Here the pressure is varied until the elastic constant C33 of Ti (hcp) lies within 3.0 GPa of 225.9 GPa. Every run uses PBEsol and the program VASP. The calculations can be carried out only at the following settings: 0, 5, 10 and 15 GPa.

We begin at 0 GPa and obtain 200.4 GPa. With the first run made at a limit of the range and its value too low, settings on only one side are left for consideration. 5 GPa is selected next. The result is 223.9 GPa. This lies within the tolerance, so we are finished after two runs.